Which of 11 crystals of space group P6_3mc has a volume per atom of 11.1 Å³? A deviation of up to 0.7 Å³ is accepted. The volume per atom is computed with LDA in CP2K, for one crystal after another.

For all candidates, the mean atomic mass is known in advance. It is listed in the following table.

```
candidate  mean atomic mass (u)
CsSnAs                   108.85
MoSeS                     68.99
CaGe2                     61.78
SnTe2                    124.64
RbSnAs                    93.03
SnC                       65.36
CaInAsO                   61.45
MgZn2O3                   33.84
HgPbTe2                  165.75
KSnAs                     77.58
CdHgS2                    94.28
```

In earlier results for crystals of space group P6_3mc, the mean atomic mass and the volume per atom mostly rise together. Candidates with a higher mean atomic mass are therefore expected to have a larger volume per atom. This guides the choice.

The first calculation is for SnC. The volume per atom is 15.2 Å³. This result is too high. The next candidate therefore has a lower mean atomic mass. It is MgZn2O3, with a mean atomic mass of 33.84 u. Its result is 11.6 Å³. Its result matches the target of 11.1 Å³ within the tolerance. This crystal is the one sought.